Search over shear strain between [001] and [110] for a target band gap in InP (zinc blende)

For InP (zinc blende), we searched for the shear strain between [001] and [110] at which the band gap equals 0.635 eV to within 0.010 eV, using TM as implemented in VASP 6.6.1. Runs could be performed only at 0, +1.8, +3.6 and +5.4 %.

We started at +1.8 %, which gives 0.802 eV.

Because the value is too high and one run gives no direction, we made a second run at +5.4 %. This yields 0.640 eV. That result lies within the tolerance, so the search stops after two runs.